# Adjusting share of Se replaced by S to reach a chosen lattice parameter c in Ge2Sn2TeSe3 (Pm)

Aim of this series: the share of Se replaced by S giving Ge2Sn2TeSe3 (Pm) a lattice parameter c of 11.31 Å within 0.02 Å, found from runs with rev-vdW-DF2 in VASP. Settings available for the runs: 0, 33.3, 66.7 and 100 %. Nothing in between could be run.

Run 1 was made at 100 % and gave 10.88 Å. The first run had used a setting at one end of the range, and its result was too low. Only settings on one side were left, so 66.7 % came next. It gave 10.99 Å.

Right direction, too short a step. Continued to 33.3 %: 11.17 Å. From a straight line through the last two points, the target lay at about 7 %. At 0 %, the nearest available setting, the result was 11.32 Å. That met the target within the tolerance. The search was closed after four runs.